On the biaxial strain in the (001) plane required for a prescribed minimum direct gap of GaP (zinc blende)

At which biaxial strain in the (001) plane does the minimum direct gap of GaP (zinc blende) come to 2.32 eV, within 0.03 eV? This is determined from G0W0@PBE calculations carried out in ABINIT 10.8.3. The calculations were performed on structures relaxed beforehand with PBE. The set of settings at which runs are possible is limited to 0, +1.2, +2.4 and +3.6 %.

Starting at +2.4 %, the calculation returns 1.92 eV.
The first result lies below the target, but the direction in which to proceed cannot be inferred from one run. At +1.2 %, the value is 2.13 eV.
The straight line through the two most recent results meets the target at roughly +0.1 %. At 0 %, the nearest setting that can be used, the calculation gives 2.34 eV.
Since this is within the tolerance, the search terminates here, having required three runs.